**Selecting from crystals of 5 elements by effective electron mass**

Aim: among 12 crystals of 5 elements, find one with an effective electron mass of 0.289 mₑ, within 0.020 mₑ. Candidates are calculated one by one with PBEsol in ABINIT.

Earlier calculations give the following band gap for the candidates.

```
candidate             band gap (eV)
MgZnGaCuS4 (I-4)               1.46
BaSr3Mg2P3Cl3 (Cm)             0.48
YScAlInO6 (R3)                 3.40
SiGeSnCO8 (Imm2)               2.05
Ba2SrZrTi2O9 (P-3m1)           2.16
Al3GaInBP6 (Cm)                0.42
MgCdGeSnO6 (R3)                1.57
BaNaZrNbO6 (F-43m)             2.33
Al3Ga2InAs3P3 (Cm)             1.25
Ba2BiSbCl2O4 (Amm2)            2.95
YScAl2In2N6 (P3m1)             1.40
Li4H8Br3ClO4 (Pm)              4.55
```

The choice of candidate relies on earlier results for crystals of 5 elements, in which a larger band gap mostly came with a larger effective electron mass.

First candidate: Ba2BiSbCl2O4, with an effective electron mass of 0.751 mₑ. The result is too high. The next candidate is Al3GaInBP6, with a smaller band gap of 0.42 eV. It gives 0.266 mₑ. Straight-line estimate: band gap 0.54 eV. Next: BaSr3Mg2P3Cl3, at 0.48 eV. Result 0.291 mₑ. This crystal is the one sought. Search complete.